Question: which of 11 crystals of space group R3m has a phonon-limited resistivity at 300 K of 15.99 μΩ cm, within 0.80 μΩ cm? The phonon-limited resistivity at 300 K is calculated with r2SCAN in the unnamed code, one candidate at a time.

Earlier calculations give the Fermi velocity of each candidate:

| candidate | mean Fermi velocity (×10⁵ m/s) |
|---|---|
| Ti2GaN | 3.68 |
| TiVCN | 4.34 |
| ZrTiCN | 6.77 |
| ZrVC | 3.21 |
| Ti2AlC | 4.36 |
| ZrTiC | 3.24 |
| Nb2AlC | 5.22 |
| ZrNbCN | 6.71 |
| TaWC | 5.36 |
| TiTaCN | 6.75 |
| Nb2GaC | 4.98 |

For crystals of space group R3m, earlier results suggest that the phonon-limited resistivity at 300 K is mostly lower where the Fermi velocity is higher, so the choice follows the Fermi velocity.

First candidate: Nb2GaC, with a phonon-limited resistivity at 300 K of 20.48 μΩ cm.

To come down, the next choice is Nb2AlC, whose Fermi velocity of 5.22 ×10⁵ m/s is higher. It gives 15.71 μΩ cm.

With this result the search has found its crystal, after two runs.